A density of 6.08 g/cm³, within 0.02 g/cm³, is targeted for CdTe (zinc blende) by varying the pressure. All runs were made in VASP 6.6.1 with PBEsol. It should be kept in mind that calculations are possible at 0, 1, 2 and 4 GPa and at no other settings.

The initial run was done at 0 GPa and yields 5.82 g/cm³. The value so far is too low. Since pressure raises the density, the next run uses 1 GPa, which gives 5.96 g/cm³. A linear estimate from the last two runs puts the target at about 1.9 GPa. The closest setting available, 2 GPa, was used and gives 6.08 g/cm³. With this, the tolerance is satisfied and the search was stopped.